Screening crystals that contain aluminium by their band gap

Here is our question. Which of 11 crystals that contain aluminium has a band gap of 4.20 eV, within 0.10 eV? We calculate the band gap for one candidate at a time, using PW91 in FLEUR MaX-R8.1. All structures had been relaxed in advance. That relaxation used PBEsol, a different method. The mean atomic mass does not need to be calculated. The table below gives it for every candidate.

| candidate | structure | mean atomic mass (u) |
|---|---|---|
| AlBN2 | P3m1 | 16.45 |
| AlIn2P3 | I-4m2 | 58.26 |
| AlCuO2 | P6_3/mmc | 30.63 |
| AlC | P6_3/mmc | 19.50 |
| AlCuRh2 | Pmm2 | 74.09 |
| AlIr | CsCl type | 109.60 |
| GaAlN2 | Pmc2_1 | 31.18 |
| GaAl3N4 | P3m1 | 25.84 |
| AlCo2Ru | Heusler | 61.48 |
| LuYAl2O6 | Fm-3m | 41.38 |
| NbAlCo2 | P4/mmm | 59.44 |

Here is a useful pattern from earlier results. Among crystals that contain aluminium, the band gap is mostly smaller when the mean atomic mass is higher. This guides the search.

The search starts at AlCuO2. There the band gap is 1.99 eV. This falls short of the target. Next we look for a lower mean atomic mass. We take AlBN2, whose mean atomic mass is 16.45 u. It yields 4.25 eV. So this crystal matches the target of 4.20 eV. We can stop the search now.